Runs in VASP 6.6.1 with PBEsol are used to find the strain along [0001] under uniaxial stress at which the band gap of PbTiO3 (R3m) comes to 2.155 eV, to within 0.009 eV. The choice is restricted to -2, -1, 0, +1 and +2 %.

A first run is made at +2 %. It gives 2.196 eV. The first run used the setting at one end of the range, and its value was too high. Only settings on one side remain, so 0 % is next. It gives 2.103 eV. A straight line through the two latest points meets the target at roughly +1.1 %. Next is +1 %, the nearest available, giving 2.150 eV. That meets the target of 2.155 eV within the tolerance, so no further runs are needed.